For Li3Sb (Fm-3m), the pressure giving a volume per atom of 16.16 Å³, within 0.09 Å³, was sought. The runs used r2SCAN in VASP. Runs were available for 0, 1.5, 3 and 4.5 GPa, and only for these.

The search began at 0 GPa, which gave 17.42 Å³.

It is known that pressure lowers the volume per atom. With the value too high, 1.5 GPa was chosen next and gave 16.77 Å³.

Taking a straight line through the previous two runs, the target lay at about 2.9 GPa. 3 GPa was the nearest setting available and gave 16.14 Å³.

Since this met the target within the tolerance, the search was complete after three runs.